**Selecting a crystal by its minimum optical phonon frequency from among crystals of space group P3m1**

Which of 13 crystals of space group P3m1 has a minimum optical phonon frequency of 184.96 cm⁻¹, within 3.00 cm⁻¹? The minimum optical phonon frequency is calculated for one candidate at a time, with SevenNet-l3i5 in SevenNet 0.13.0.

Earlier calculations give the bulk modulus for each candidate, as shown below.

```
candidate    bulk modulus (GPa)
CdGeN2                   123.32
Ta2CrWP4                 187.81
Mg2Cd2SeS3                50.30
AlGa4InAs6                55.20
Zn4Te3Se                  46.34
AlB2SbP2                  84.68
Mn4SeS3                   66.10
NbGeC2                   177.43
ZrNbCN                   279.98
Ti3Al2Mo3C4              189.45
Ti2Nb3WN6                238.77
Al5GaAs5P                 80.48
TiTa3Al2C2               168.37
```

For crystals of space group P3m1, earlier results indicate that a higher bulk modulus mostly goes with a higher minimum optical phonon frequency, and the choice of candidates is guided by this.

The first candidate is Ti3Al2Mo3C4, and its minimum optical phonon frequency comes out as 48.61 cm⁻¹.

The result falls short of the target. The next candidate therefore has a higher bulk modulus: ZrNbCN (279.98 GPa), which gives 184.40 cm⁻¹.

Since this is within the tolerance, this crystal is the one that was looked for.